### Picking one of the crystals of space group C2/m by its minimum direct gap

Our candidates are 11 crystals of space group C2/m. The goal is a minimum direct gap of 5.7 eV, within 0.2 eV. Each calculation uses r2SCAN in VASP and covers one crystal. Before these calculations, the structures had been relaxed with PBEsol. Each candidate comes with a known mean atomic mass, listed here:

| candidate | mean atomic mass (u) |
|---|---|
| CdPb3Te4 | 155.55 |
| Al2O3 | 20.39 |
| Hf2In2O7 | 63.51 |
| ScBiN2 | 70.49 |
| Si5Sn | 43.19 |
| Mg4ZrTiO8 | 26.02 |
| Pb6SeS5 | 123.54 |
| Pb4TeSe3 | 149.16 |
| Zr2TiGeO8 | 35.91 |
| ScAlO3 | 23.99 |
| Mn3CrAgO8 | 34.82 |

Earlier results give us a rule of thumb for crystals of space group C2/m. When the mean atomic mass is higher, the minimum direct gap is mostly smaller. This guides which candidate we try.

We begin with Mn3CrAgO8 and get 0.8 eV. This is too low, so we go to a crystal with a lower mean atomic mass. That is Al2O3, with 20.39 u. Its result is 5.8 eV. So the search ends here, after two runs. This is the crystal we wanted.